**Screening densities of crystals of space group Fm-3m that contain fluorine**

Goal: find, among 12 crystals of space group Fm-3m that contain fluorine, a crystal whose density is 4.033 g/cm³ within 0.090 g/cm³. Calculations use PBEsol in SIESTA 5.4.2, one candidate at a time. The mean atomic mass of each candidate is already known and is listed below.

```
candidate	mean atomic mass (u)
Na3InF6	30
Na3TlF6	39
Cs2MgZnF6	47
Na3ScF6	23
Cs2PdF6	54
Na6Se2ClO8F	27
K2PdF6	33
Na2PdF6	30
Cs3AlF6	54
KSbF6	34
Rb2PdF6	43
Rb2InCuF6	46
```

Guiding the choice: in earlier results for crystals of space group Fm-3m that contain fluorine, those with a higher mean atomic mass mostly had a higher density. A first calculation on Na2PdF6 returns 3.762 g/cm³. Below target, so the next pick is KSbF6, whose mean atomic mass, 34 u, is higher. Result: 2.524 g/cm³. Moving on, since the result for KSbF6 went away from the target and does not fit the tendency. The mean atomic mass does not settle everything. With the value too low, Cs2PdF6 comes next for its higher mean atomic mass of 54 u, and it gives 4.650 g/cm³. The two most recent results, joined by a straight line, point to a mean atomic mass of roughly 48 u. Cs2MgZnF6, with 47 u, is the nearest remaining candidate, and its calculation gave 5.271 g/cm³. The result for Cs2MgZnF6 moved away from the target, against the rule of thumb, so mean atomic mass is not all that counts. The search goes on. With the value too high, Rb2PdF6 comes next for its lower mean atomic mass of 43 u, and it gives 4.290 g/cm³. A linear estimate from the last two results places the target near a mean atomic mass of 42 u. The closest remaining candidate is Na3TlF6 (39 u), which gives 3.980 g/cm³. Found it. This crystal meets the tolerance after six runs.